**Searching crystals that contain arsenic for a given Young's modulus**

I ask which of 8 crystals that contain arsenic has a Young's modulus of 43 GPa, within 1 GPa, and calculate the Young's modulus for one candidate at a time with GFN1-xTB in tblite.

Earlier calculations give the following values of volume per atom for the candidates.

```
candidate,structure,volume per atom (Å³)
Al4Ga4As3P5,Cm,22.101
Al2Ga2SbAs2P,Ama2,23.472
Ga5In2As7,R3m,24.430
Ga5BAs6,P3m1,22.157
AlB4AsN4,Cm,12.445
AlGa4As5,Imm2,23.558
In6SbAs3P2,Cm,28.376
Al2InAsP4,P3m1,22.371
```

I choose candidates with the help of earlier results for crystals that contain arsenic: in these, the volume per atom and the Young's modulus mostly move in opposite directions, so a larger volume per atom points to a lower Young's modulus. The first candidate is Al2Ga2SbAs2P, and its Young's modulus comes out as 68 GPa. That is too high, so I turn to a crystal with a larger volume per atom: In6SbAs3P2, whose volume per atom is 28.376 Å³. It gives 43 GPa. The search is complete after two runs, since this is the crystal sought.